Finding a crystal with a set elastic constant C13 among crystals of three elements

Using LDA in CP2K, calculate the elastic constant C13 of 14 crystals of three elements one by one until one comes to 83 GPa within 3 GPa.

From previous calculations, the volume per atom of each candidate is as follows.

```
candidate         volume per atom (Å³)
Zn5Te2S3 (R3m)                  22.000
Al4Sb3As (P3m1)                 26.821
In3Br2Cl (P-6m2)                30.835
ZnHgS2 (P3m1)                   21.532
MgHgS2 (R3m)                    23.568
MgZnSe2 (P3m1)                  23.790
TiSn3S8 (R-3m)                  21.393
Si5Ge3Sn2 (R3m)                 22.461
Si2SnC (I-42d)                  16.218
GaIn3H12 (R-3m)                 15.231
ZrGeTe (P4/nmm)                 20.816
Ge4Te3Se (R3m)                  25.081
CaPbO3 (R-3)                    13.766
GeSnTe2 (P4/mmm)                28.061
```

In earlier results for crystals of three elements, a lower elastic constant C13 was mostly found together with a larger volume per atom. This steers the choice.

Run 1: MgHgS2, with an elastic constant C13 of 42 GPa.

The value is too low, so the next pick has a smaller volume per atom. Si2SnC, with 16.218 Å³, gives 89 GPa.

Since the last result is too high, tried ZrGeTe (a larger volume per atom, 20.816 Å³) and got 83 GPa.

This is the crystal sought (target 83 GPa). Search stopped after three runs.